For ZnS (P6_3mc), the task is to locate the strain along [0001] under uniaxial stress that gives a transverse strain of −0.20 %, with a tolerance of 0.04 %. The runs are done with SevenNet-0 in SevenNet 0.13.0. It is worth keeping in mind that the runs are limited to a fixed set of settings, namely -1.5, -0.75, +0.75 and +1.5 %.

A first calculation at −0.75 % yields 0.19 %.

As a crystal that is stretched in one direction usually shrinks across it, and the present value is too high, the search moves towards +0.75 %. With this setting we obtain −0.19 %. This agrees with the target within the tolerance, which concludes the search.